Calculations with PBEsol in VASP were used to locate the biaxial strain in the (001) plane at which the volume per atom of Si4GeSn2C (Cm) came to 20.45 Å³, within 0.03 Å³. Only the settings -0.75, 0, +0.75 and +1.5 % were available for the calculations.

At 0 %, the initial run resulted in 20.65 Å³.

The next step followed from the fact that stretching a crystal usually gives it more volume. Given that the value so far was too high, -0.75 % was evaluated and produced 20.47 Å³. This value fell within the tolerance, so the search was concluded after two runs.